Of 11 crystals that contain palladium, one is sought whose maximum atomic spin moment is 3.03 μB, within 0.10 μB. Runs use PBEsol in FLEUR, one candidate after another. Each candidate has a known density of states near the Fermi level from earlier calculations. They are as follows.

```
candidate             DOS within 0.2 eV of the Fermi level (states/eV per atom)
NiPdPt (P3m1)                                                              1.58
MnNiPdPt (Pmmm)                                                            0.95
Fe5Co2Ni2Pd (P4/mmm)                                                       1.10
FeCo2Pd (I4/mmm)                                                           0.96
CoPd (Pmma)                                                                1.08
Ni3Pd (Pmmn)                                                               1.92
FePdPt2 (Pmmm)                                                             0.94
Fe6NiPd (P4/mmm)                                                           1.00
Ni2PdPt (Pmm2)                                                             1.72
MnFePdPt (Pmmm)                                                            1.09
FeNiPd (Imm2)                                                              0.72
```

Earlier results for crystals that contain palladium show that those with a higher density of states near the Fermi level mostly have a smaller maximum atomic spin moment. This guides the choice here, though the rule is drawn from crystals that contain palladium only.

Starting with Ni3Pd, the result is 0.73 μB. Below the target, so the search moves to a lower density of states near the Fermi level. Fe5Co2Ni2Pd, with 1.10 states/eV per atom, gives 2.84 μB. A straight line through the two latest results meets the target at a density of states near the Fermi level of about 1.03 states/eV per atom. Fe6NiPd (1.00 states/eV per atom) is the nearest still untried, and it gives 2.71 μB. Fe6NiPd does not follow the guide: its result is further off. Density of states near the Fermi level alone does not decide the matter, and the search continues. Since the value is too low, FePdPt2 is chosen for its lower density of states near the Fermi level of 0.94 states/eV per atom. Its result is 3.08 μB. That result meets the target of 3.03 μB, and the search stops after four runs.